The electron affinity of films that contain tellurium and how to select by it

Using PBE calculations in Quantum ESPRESSO 7.5, one crystal at a time, we look among 11 films that contain tellurium for an electron affinity of 3.57 eV, within 0.09 eV.

We start from what earlier calculations have already established, namely the band gap of each candidate, given in the table that follows.

```
candidate          crystal structure    film  band gap (eV)
InAuTe2(11-20)                   R3m   4.6 Å            1.5
GeSnTeS(010)                      Cm   6.3 Å            0.5
AgInTe2(100)                 P-42_1m   3.7 Å            0.5
Li6TeO6(10-11)                   R-3   5.0 Å            2.7
Sc2GeTe4(100)                  I-4m2   8.9 Å            0.6
YTeF(100)                     P4/nmm  10.1 Å            0.9
Bi4Te3(11-20)                   R-3m   8.9 Å            0.2
Hg3TeSe2(010)                   Imm2  13.6 Å            0.2
Cd5Te2Se2S(11-20)                R3m   8.9 Å            1.3
SrCaTeS(11-20)                   R3m   4.4 Å            2.4
Pb5Te2Se3(100)                  C2/m   6.5 Å            0.4
```

For films that contain tellurium, earlier results indicate that band gap and electron affinity mostly run against each other. A larger band gap tends to mean a smaller value of electron affinity, and we let this steer the search. The first candidate is Pb5Te2Se3(100), and its electron affinity comes out as 4.19 eV. This is too high, so we turn to a crystal with a larger band gap: YTeF(100), whose band gap is 0.9 eV. It gives 3.42 eV. Joining the last two results by a straight line, we expect the target near a band gap of 0.8 eV. The closest remaining candidate is Sc2GeTe4(100), at 0.6 eV, which yields 4.18 eV. Having completed three runs, we can state the outcome of the exercise. The rule of the search, read against the results obtained, requires a band gap between 0.6 eV and 0.9 eV if the crystal is to reach 3.57 eV. Since none of the remaining candidates has a band gap in that range, the search stops here without a match, the nearest result being 3.42 eV for YTeF(100).